The task was to determine at which thickness of a film with (110) faces CdTe (zinc blende) has a minimum direct gap of 2.03 eV to within 0.03 eV. I answered it with HSE06@PBE runs in GPAW. The geometries come from a prior relaxation with PBEsol. The available settings are limited to 4.6, 6.9, 9.2 and 11.4 Å, and I have no runs at any other value.

At 4.6 Å, the first result was 2.70 eV. I started at the end of the available range and got a value that was too high. That leaves only the settings on one side, and I continued with 6.9 Å, which gave 2.24 eV.

The last step went the right way but not far enough, so I ran 9.2 Å next. It gave 2.17 eV. That moved toward the target but fell short. Going further, to 11.4 Å, gave 2.04 eV. The result lies within the tolerance of the target, so no further runs are needed.